Exercise: tuning the density of TiW4 (C2/m) through the strain along [010] under uniaxial stress

The density of TiW4 (C2/m) depends on the strain along [010] under uniaxial stress. We look for the strain along [010] under uniaxial stress at which it equals 16.296 g/cm³, within 0.006 g/cm³. All runs use PBE in VASP. The calculations are limited to the settings -2.25, -1.5, -0.75 and 0 %.

Step 1: run at 0 %. The value is 16.172 g/cm³.

We have a value that is too low. It is known that stretching a crystal usually lowers its density. That points the search toward -0.75 %. With -0.75 % we obtain 16.215 g/cm³.

A linear estimate from the last two runs gives about -2.16 %. The nearest setting we can use is -2.25 %. There the value is 16.299 g/cm³.

The value matches the target within the tolerance. The search is complete after three runs.